Calculations with r2SCAN in GPAW are used to find a biaxial strain in the (0001) plane for GaBP2 (R3m). At that setting, the minimum direct gap should equal 1.43 eV within 0.02 eV. Calculations are available only at the following settings: -2, -1, 0, +1 and +2 %.

At +2 %, the starting point, the value is 1.26 eV. The value from the first run is too low. That run used the outermost setting, so nothing lies further in that direction. We therefore turn to 0 %, and obtain 1.44 eV. This is within the tolerance. No further run is needed. If we interpolate between the runs, exactly 1.43 eV corresponds to about +0.11 %.